### A target mean nearest-neighbour distance among crystals that contain rhodium

The question is which of 13 crystals that contain rhodium has a mean nearest-neighbour distance of 2.687 Å, within 0.010 Å. I calculated the mean nearest-neighbour distance with PW91 in VASP, one candidate at a time.

The mean atomic mass is already known for every candidate:

| candidate | mean atomic mass (u) |
|---|---|
| NbRh (NiAs type) | 97.91 |
| CrRh3 (Cu3Au type) | 90.18 |
| VRh3 (Cu3Au type) | 89.92 |
| AgRhRu2 (P3m1) | 103.23 |
| LiRhO2 (R-3m) | 35.46 |
| CoRh (R-3m) | 80.92 |
| Al2Rh (P4/mmm) | 52.29 |
| Co2AgRh (P3m1) | 82.16 |
| LiGa2Rh (Heusler) | 62.32 |
| Al4NiRhRu2 (R-3m) | 58.96 |
| RhGe (CsCl type) | 87.77 |
| TaAl2Rh (P4/mmm) | 84.46 |
| ZrRh3 (Cu3Au type) | 99.99 |

For crystals that contain rhodium, earlier results suggest that those with a higher mean atomic mass mostly have a larger mean nearest-neighbour distance too. That helps narrow down which candidate to try. Starting with LiGa2Rh, the calculated mean nearest-neighbour distance is 2.636 Å. Too low. Moving to a higher mean atomic mass, the next candidate is CoRh (80.92 u), which gives 2.608 Å. CoRh went in the opposite direction to what the mean atomic mass suggested, so the mean atomic mass is only a rough guide. Since the result is below the target, I picked a crystal with a higher mean atomic mass, CrRh3 with 90.18 u, and got 2.678 Å. This one meets the target of 2.687 Å, so the search ends here after three runs.